**Finding the strain along [1-100] under uniaxial stress that gives ScGe2SbTe5 (P3m1) a desired transverse strain**

Suppose we need the transverse strain of ScGe2SbTe5 (P3m1) to be -0.25 %, within 0.03 %. Calculations with rev-vdW-DF2 in VASP tell us which strain along [1-100] under uniaxial stress achieves this. Calculations are available only at the following settings: -1, -0.5, +0.5 and +1 %.

The search opens with a run at +0.5 %, which gives -0.14 %.
With the result too high, we can rely on a simple physical fact: a crystal that is stretched in one direction usually shrinks across it. The setting that this suggests next is +1 %, and it gives -0.27 %.
This is close enough to -0.25 % to end the search, which took two runs in total.